Which of 14 films that contain strontium has a surface energy of 1.21 J/m², to within 0.02 J/m²? To find out, the surface energy is calculated for one candidate at a time with SevenNet-0 in SevenNet.

The mean nearest-neighbour distance of every candidate is known from earlier calculations and is listed here.

```
candidate,crystal structure,film,mean nearest-neighbour distance (Å)
Sr4Sb2O(100),I4/mmm,12.5 Å,2.85
SrPbF4(11-20),R-3m,6.2 Å,2.47
SrSi(001),Cmcm,6.1 Å,2.83
Sr2ScBiO6(11-20),R-3,8.7 Å,2.14
SrPd2As2(100),I4/mmm,6.5 Å,2.64
SrCeO3(11-20),P3m1,3.8 Å,2.17
Sr2FeCuSO3(100),P4/nmm,7.7 Å,2.17
SrF2(110),fluorite,10.2 Å,2.48
Sr2ZrTiO6(100),I4/m,11.4 Å,2.07
SrZnO2(010),Pnma,6.6 Å,2.07
Sr2MgWO6(100),I4/m,11.3 Å,2.03
Sr2ZnCu2S2O2(100),I4/mmm,6.0 Å,2.25
Sr3SiO(001),Pnma,14.1 Å,2.66
SrCo2P2(101),I4/mmm,7.1 Å,2.35
```

Earlier results for films that contain strontium show that those with a larger mean nearest-neighbour distance mostly have a lower surface energy, which helps to guide the choice.

For Sr3SiO(001), the first crystal calculated, the surface energy is 0.25 J/m².

Since the value is below the target, a crystal with a smaller mean nearest-neighbour distance comes next. Sr2ZrTiO6(100), whose mean nearest-neighbour distance is 2.07 Å, yields 0.91 J/m².

The last result is too low. Going to a smaller mean nearest-neighbour distance means Sr2MgWO6(100), with 2.03 Å, and its result is 1.22 J/m².

This is the crystal being sought, so the search ends here.